UPET 0.3.1 calculations with PET-MAD-S 1.6 guide the search. The target is a film height of 6.7 Å for Sb2Te2Se (single layer), within 0.1 Å. We vary the biaxial strain in its plane. We can run the calculation only at 0, +1.2, +2.4 and +4.8 %.

At +1.2 % the calculation gives 7.0 Å. The result lies too high. A single run cannot show the trend. We test +2.4 % and get 6.9 Å.

A straight line through the last two runs reaches the target at about +4.8 %. The nearest available setting is +4.8 %. It gives 6.7 Å. We are within the tolerance now, and the search stops after three runs.